Here it is shown how one of 13 crystals that contain rubidium can be found with a band gap within 0.20 eV of 9.60 eV. Each calculation is made with PBE0@PBE in GPAW 26.7.0 and covers a single candidate. The crystal structures used here had been relaxed beforehand with a different method, PBEsol.

The mean atomic mass of each candidate is already known and is listed in the following table.

```
candidate     structure  mean atomic mass (u)
RbYTe2             R-3m                 107.4
RbNaMg2F6        P4/mmm                  27.1
Rb2S               Pnma                  67.7
Rb2LuAgI6         Fm-3m                 121.5
Rb4GeS4           P-43m                  60.3
RbF           rock salt                  52.2
RbNaO            P4/nmm                  41.5
CsRbPt3S4          Fmm2                 103.5
RbTlO2             R-3m                  80.5
Rb4SnS4           P-43m                  65.4
Rb8GeSnS8         F-43m                  62.9
Rb2S       antifluorite                  67.7
RbPb2I5          I4/mcm                 141.8
```

The choice of candidates can be guided by earlier results for crystals that contain rubidium. In those, the band gap was mostly smaller when the mean atomic mass was higher. The calculation is first made for Rb2S (Pnma), giving 3.84 eV. The result lies below the target. For this reason RbNaMg2F6 is taken next, as its mean atomic mass is lower (27.1 u). A value of 9.66 eV is obtained. With this crystal the target is reached, so no further candidates need to be calculated.